The task is to find the biaxial strain in the (001) plane at which Si (diamond) has a volume per atom of 20.290 Å³, within 0.030 Å³. Calculations with rVV10, run in Quantum ESPRESSO, provide the answer. The available runs cover -2.4, -1.6, -0.8 and 0 % and nothing in between.

The search opens at -2.4 %, where the result is 20.059 Å³. The value so far is too low. Since stretching a crystal usually gives it more volume, the next setting to try is -0.8 %, which gives 20.488 Å³. A linear estimate from the last two results points to about -1.54 %. We run the nearest available setting, -1.6 %, and get 20.274 Å³. At -1.6 %, with 20.274 Å³, the target of 20.290 Å³ is met. The search took three runs.

For reference, the runs appear below in the sequence in which they were made.

| strain (%) | volume per atom (Å³) |
|---|---|
| -2.4 | 20.059 |
| -0.8 | 20.488 |
| -1.6 | 20.274 |